# Search among crystals that contain niobium for a crystal with a given density

This search looked for a crystal among 9 crystals that contain niobium whose density was 4.636 g/cm³ to within 0.200 g/cm³. Each candidate was calculated separately with r2SCAN in the unnamed code.

The candidates and their known mean atomic mass were as follows.

| candidate | mean atomic mass (u) |
|---|---|
| NbAl5 (R-3c) | 37.97 |
| Nb2CuRu (P4/mmm) | 87.61 |
| NbAl2Co (I-4m2) | 51.45 |
| CsLiNb2O6 (P4/mmm) | 42.17 |
| Nb2CN (Imm2) | 52.96 |
| NbVO4 (Pmn2_1) | 34.64 |
| ZrTa2NbSi8 (Amm2) | 64.23 |
| NbAl5Rh4 (P4/mmm) | 63.95 |
| Ta2NbWO8 (P-1) | 63.89 |

Earlier results for crystals that contain niobium showed that those with a higher mean atomic mass mostly had a higher density. This guided the choice of candidates.

The search began with ZrTa2NbSi8, whose density came out as 6.956 g/cm³.

Being too high, the value called for a crystal with a lower mean atomic mass. CsLiNb2O6, at 42.17 u, was chosen and gave 5.356 g/cm³.

The result was above the target, so the next candidate had a lower mean atomic mass. This was NbVO4 (34.64 u), which gave 4.733 g/cm³.

This crystal was within the tolerance of the target, and the search ended after three runs.